Our question is at what pressure the density of Li4Cd2GeSnS8 (Pm) reaches 3.333 g/cm³, allowing a tolerance of 0.007 g/cm³. To answer it, we run calculations with r2SCAN in the unnamed code. Only 0, 0.5, 1 and 2 GPa are available as settings for the runs, and any answer must be chosen from among them.

To get started, we calculate at 0 GPa and obtain 3.293 g/cm³. Since the result so far is too low and since pressure raises the density, the sensible next step is 1 GPa. Running it gives 3.371 g/cm³. The last two runs define a straight line that crosses the target at around 0.51 GPa. At 0.5 GPa, the closest setting to that, the result is 3.333 g/cm³. That result is close enough to the target, 3.333 g/cm³, and the search ends after three runs.